Target: a Fermi velocity of 4.060 ×10⁵ m/s for CrC (WC type), with a tolerance of 0.020 ×10⁵ m/s. The setting to vary is the biaxial strain in the (0001) plane, and the calculations use rSCAN in GPAW 26.7.0. We can only run the calculations at -3, -2, -1 and 0 %.

We start at 0 % and get 3.758 ×10⁵ m/s. The value from the first run, made at the extreme setting, is too low. With only one direction left, we take −1 % next. The result is 3.897 ×10⁵ m/s. A straight line through the last two runs reaches the target at about −2.2 %. The nearest available setting is −2 %, which gives 4.069 ×10⁵ m/s. That result is close enough to the target of 4.060 ×10⁵ m/s, and we stop after three runs.